Selecting from crystals of space group I4/mcm by mean nearest-neighbour distance

Which of the 11 crystals of space group I4/mcm has a mean nearest-neighbour distance of 2.8409 Å, within 0.0400 Å? We calculate the mean nearest-neighbour distance of one candidate after another with PET-OMat-S in UPET. Each candidate's mean atomic mass is known already. These values are listed below.

```
candidate,mean atomic mass (u)
ZnPbSe2,107.63
ScAlO3,23.99
Ba3GeO5,62.73
Ca5Ge3H,46.59
RbInTe2,113.87
SrZrO3,45.37
Ca5Si3,35.58
Cr5SiB2,38.71
KInTe2,102.28
Fe5B2P,41.48
NaInTe2,98.25
```

Within crystals of space group I4/mcm, those with a higher mean atomic mass have in earlier results mostly shown a larger mean nearest-neighbour distance, so the mean atomic mass serves as a guide when choosing among the candidates.

1. The search starts with RbInTe2, for which the result is 3.0893 Å.
2. The result is too high, so we pick NaInTe2, which has a lower mean atomic mass of 98.25 u. Its calculation gives 3.0364 Å.
3. Taking the last two results as points on a straight line places the target at a mean atomic mass near 40.52 u. With 41.48 u, Fe5B2P is the nearest remaining candidate. It gives 2.0886 Å.
4. The value is too low. A higher mean atomic mass should help, so we take Ba3GeO5, whose mean atomic mass is 62.73 u, and obtain 2.2125 Å.

After four runs, the search stops without finding the crystal it was meant to find. The rule behind the search and the values obtained so far place the wanted mean atomic mass between 62.73 u and 98.25 u, but no remaining candidate has a mean atomic mass in that range. Of the crystals computed, NaInTe2 came closest, with 3.0364 Å.